The aim is to find, among 15 crystals that contain potassium, one with an effective electron mass of 0.096 mₑ (tolerance 0.020 mₑ). Each candidate is calculated in turn with r2SCAN+D3(BJ) in VASP 6.6.1.

The table lists the minimum direct gap of each candidate, taken from earlier calculations.

| candidate | structure | minimum direct gap (eV) |
|---|---|---|
| K2CdI2F2 | P4/mmm | 3.255 |
| CsKGe2Br6 | Pm | 3.507 |
| KSrIn3P4 | P-43m | 0.665 |
| K2BrCl | R-3m | 5.297 |
| K2Hg3Sn2S8 | C2 | 2.242 |
| K2SrH2Br2 | P4/mmm | 3.409 |
| K2CdH2Br2 | P4/mmm | 3.361 |
| KNO3 | R3m | 3.522 |
| KLaO2 | R-3m | 4.239 |
| K2Hg3Pb2S8 | C2 | 1.344 |
| K2Hg3Si2S8 | C2 | 2.392 |
| KBiO2 | R-3m | 2.081 |
| K2S | antifluorite | 3.037 |
| K2Hg3Ge2S8 | C2 | 2.318 |
| K2CdBr2F2 | P4/mmm | 4.082 |

Among crystals that contain potassium, a larger minimum direct gap has mostly gone with a larger effective electron mass in earlier results. The choice follows this.

The search begins with K2CdH2Br2, at 0.487 mₑ. Too high. Next is K2Hg3Ge2S8, with the smaller minimum direct gap of 2.318 eV, giving 0.390 mₑ. Since the value is too high, we pick KBiO2 with its smaller minimum direct gap (2.081 eV) and obtain 0.362 mₑ. Above the target, hence K2Hg3Pb2S8 next, whose minimum direct gap of 1.344 eV is smaller. Result: 0.509 mₑ. The result for K2Hg3Pb2S8 moved away from the target, against the rule of thumb, so the minimum direct gap is not all that counts. The search continues. Since the value is too high, we pick KSrIn3P4 with its smaller minimum direct gap (0.665 eV) and obtain 0.100 mₑ. That is within tolerance. This crystal is the one looked for, and the search ends.